### Screening crystals of space group P3m1 for a given effective hole mass

The question here is which of 8 crystals of space group P3m1 has an effective hole mass of 0.22 mₑ, within 0.03 mₑ. The effective hole mass was calculated with optB86b-vdW in VASP 6.6.1, for one candidate at a time. All structures were taken from an earlier relaxation with PBE+D3(BJ).

Earlier calculations give the minimum direct gap of every candidate. These values are collected in the table below.

| candidate | minimum direct gap (eV) |
|---|---|
| Ga3InSe4 | 0.5 |
| Ga4Se3S | 0.8 |
| In4Se3S | 0.3 |
| W4Te3Se5 | 1.0 |
| Ga3InSe3S | 0.7 |
| Al4Se3S | 2.2 |
| WMoSe2S2 | 1.5 |
| Ga3InSe2S2 | 0.9 |

In earlier results for crystals of space group P3m1, the minimum direct gap and the effective hole mass mostly rise together, so that a larger minimum direct gap goes with a larger effective hole mass. We use this to pick candidates.

Starting with WMoSe2S2, we obtain an effective hole mass of 0.81 mₑ.

Since the result is too high, we moved to a smaller minimum direct gap and calculated Ga3InSe4 (0.5 eV), obtaining 0.16 mₑ.

A straight line through the last two results puts the target at a minimum direct gap of about 0.6 eV. Of the candidates left, Ga3InSe3S comes nearest (0.7 eV), and it gives 0.24 mₑ.

This crystal is the one we were looking for, and the search ends here.